**Search for a target maximum zone-centre phonon frequency without LO shift among crystals of space group P-6m2**

Calculations with SevenNet-0 in SevenNet 0.13.0 determine the maximum zone-centre phonon frequency without LO shift of 13 crystals of space group P-6m2, one at a time, until one comes to 261.01 cm⁻¹, within 20.00 cm⁻¹.

The table lists the volume per atom of each candidate from earlier calculations.

| candidate | volume per atom (Å³) |
|---|---|
| HfCrN2 | 10.41 |
| Pd4SiGe | 14.84 |
| Co5Cu | 11.00 |
| NaInPCl | 32.09 |
| NaCuHg | 21.36 |
| TaNbN2 | 11.02 |
| In3Ni8Bi | 14.46 |
| VW2N3 | 9.96 |
| ScAlIn2O6 | 12.28 |
| Sc2GaInO6 | 12.39 |
| Fe4AsC2Cl | 11.63 |
| Na3BrCl2 | 24.76 |
| NbMoN2 | 10.77 |

Earlier results for crystals of space group P-6m2 show that those with a larger volume per atom mostly have a lower maximum zone-centre phonon frequency without LO shift. This trend guided the choice of candidates. A first calculation for In3Ni8Bi yields 207.38 cm⁻¹. This is too low, so a crystal with a smaller volume per atom is next: ScAlIn2O6, at 12.28 Å³. It gives 686.47 cm⁻¹. Since the value is above the target, Sc2GaInO6 is chosen for its larger volume per atom of 12.39 Å³. Its result is 678.21 cm⁻¹. Expected range for the volume per atom: 12.39 Å³ to 14.46 Å³, from the results so far and the search rule. Target: 261.01 cm⁻¹. No untried candidate falls inside this range. Nearest computed value: 207.38 cm⁻¹, for In3Ni8Bi.